### Tuning NiCu3 (R-3m) to a chosen density by varying the biaxial strain in the (0001) plane

The question here is at which biaxial strain in the (0001) plane the density of NiCu3 (R-3m) reaches 9.907 g/cm³, within 0.020 g/cm³. We answer it with LDA calculations in SIESTA 5.4.2. Runs can be done at -2, -1, 0, +1 and +2 %, but not at any setting in between or beyond.

A first calculation at 0 % yields 9.786 g/cm³. Physics helps here: stretching a crystal usually lowers its density. As the current value is too low, we move to -1 %. The result is 9.913 g/cm³. This result is close enough, so no further runs are needed.